Finding the biaxial strain in the (110) plane that gives AlBN2 (P-4m2) the desired in-plane stress

At which biaxial strain in the (110) plane does the in-plane stress of AlBN2 (P-4m2) come to -16.6 GPa, within 1.0 GPa? The question was answered with PBEsol calculations carried out in VASP. Runs are available at -3, -1.5, +1.5 and +3 % and at no other settings, which means the setting in question can only be one of these.

The first run, at +3 %, gives 13.1 GPa. It is known that more stretching needs more tensile stress. With the current value too high, this pointed the search toward +1.5 %, and the run there gave 6.9 GPa. Drawing a straight line through the two most recent points puts the target at roughly -4.2 %, and the run at -3 %, the nearest available setting, yields -16.1 GPa. This satisfies the tolerance, and the search is complete.

Each run mentioned above appears in the table that follows, listed in the sequence in which it was made.

| strain (%) | in-plane stress (GPa) |
|---|---|
| 3 | 13.1 |
| 1.5 | 6.9 |
| -3 | -16.1 |